**A search among crystals of space group Pmn2_1 that contain boron for a wanted value of net spin moment per atom**

To find a net spin moment per atom of 0.5 μB, within 0.1 μB, among 8 crystals of space group Pmn2_1 that contain boron, I ran PBEsol calculations in VASP for one candidate after another. Earlier calculations provide the volume per atom for every candidate, as shown in the following table.

| candidate | volume per atom (Å³) |
|---|---|
| Mn2GaB | 10.9 |
| Fe3CoB4 | 7.7 |
| Mn2GeB | 10.8 |
| Mn2AlB | 10.8 |
| Mn2SiB | 10.0 |
| MnCoB2 | 7.8 |
| FeCoB2 | 7.6 |
| Fe3NiB4 | 7.7 |

For crystals of space group Pmn2_1 that contain boron, previous results indicate that the volume per atom and the net spin moment per atom tend to rise together: where the volume per atom is larger, the net spin moment per atom is mostly larger as well. This informs the order of candidates.

The first candidate is Fe3NiB4, with a calculated net spin moment per atom of 0.3 μB.

Too low, so MnCoB2 was next, as its volume per atom of 7.8 Å³ is larger. The result was 0.5 μB.

With this result, the crystal sought has been found, after two runs.